The runs below search 13 crystals of two elements for one with a density of 10.535 g/cm³, within 0.300 g/cm³. Candidates are taken in turn, and each is calculated with revPBE in Quantum ESPRESSO. Each candidate's mean atomic mass was already known, and these values are collected below.

```
candidate    structure  mean atomic mass (u)
LuTe         rock salt                 151.3
Ta2C         CdI2 type                 124.6
TiSi2             Fddd                  34.7
GaN           wurtzite                  41.9
ZnO          rock salt                  40.7
FePd3       Cu3Au type                  93.8
TlPb2           P6/mmm                 206.3
SiGe       zinc blende                  50.4
YMg          CsCl type                  56.6
InAg3       Cu3Au type                 109.6
SnO2            rutile                  50.2
Nb3Ir            Pm-3n                 117.7
Al2Ga           I4/mmm                  41.2
```

The choice of candidates followed a trend seen in earlier results for crystals of two elements, where a higher mean atomic mass mostly comes with a higher density.

Calculating ZnO first yields a density of 6.526 g/cm³. The result is too low. A crystal with a higher mean atomic mass is chosen next, namely FePd3, with 93.8 u, and the calculation gives 10.371 g/cm³. With this the search ended, since this crystal meets the target of 10.535 g/cm³, after two runs in total.